# A target minimum direct gap among films that contain gallium

The task is to pick from 10 films that contain gallium the one whose minimum direct gap is 0.95 eV, to within 0.07 eV. Each candidate in turn is calculated with PBE, using VASP 6.6.1. The table below shows the mean nearest-neighbour distance of each candidate, as found in earlier calculations.

| candidate | crystal structure | film | mean nearest-neighbour distance (Å) |
|---|---|---|---|
| Al3Ga2InSb6(100) | C2 | 6.7 Å | 2.7033 |
| Ga2Ge2O7(001) | C2/c | 4.6 Å | 1.7730 |
| Al2Ga2PN3(110) | Fmm2 | 7.2 Å | 1.9213 |
| Ga2O3(0001) | R-3c | 4.5 Å | 1.8452 |
| Ga2In3As2P3(100) | Imm2 | 8.3 Å | 2.4904 |
| Ga3AlN4(010) | Cm | 6.4 Å | 1.8706 |
| Ga2In3Sb2As3(11-20) | R3m | 4.4 Å | 2.5819 |
| AlGaBiAs(11-20) | R3m | 10.8 Å | 2.5548 |
| Al2GaSb3(11-20) | P3m1 | 4.4 Å | 2.6438 |
| Ga2AsP(11-20) | R3m | 6.0 Å | 2.3944 |

A guide for films that contain gallium: when the mean nearest-neighbour distance is larger, the minimum direct gap is mostly smaller. Earlier results show this. The first calculation, for Ga2Ge2O7(001), gives a minimum direct gap of 2.70 eV. The result exceeds the target, so a larger mean nearest-neighbour distance is needed. Ga2In3Sb2As3(11-20) has 2.5819 Å and gives 1.50 eV. Since the value is too high, the next candidate has a larger mean nearest-neighbour distance. That is Al3Ga2InSb6(100), with 2.7033 Å. Its result is 0.39 eV. With a straight line through the last two results, we expect the target near a mean nearest-neighbour distance of 2.6421 Å. We take Al2GaSb3(11-20) (2.6438 Å) and get 1.38 eV. The search ends without a match. By the results so far and the search rule, the wanted crystal should have a mean nearest-neighbour distance between 2.6438 Å and 2.7033 Å. No untried candidate lies in that range. The closest result was Al2GaSb3(11-20)'s, at 1.38 eV.